At what biaxial strain in the (001) plane does the volume per atom of CsCdF3 (cubic perovskite) come to 17.566 Å³, within a tolerance of 0.040 Å³? Calculations with PBEsol in Quantum ESPRESSO are used to find out. Calculations for this entry are available only at -1, 0, +1 and +2 %.

The opening run is made at 0 % and comes out at 17.825 Å³.

So far the result is too high. It is known that stretching a crystal usually gives it more volume, so -1 % is the natural next step, and it gives 17.593 Å³. The value is close enough to the target of 17.566 Å³, which ends the search after two runs.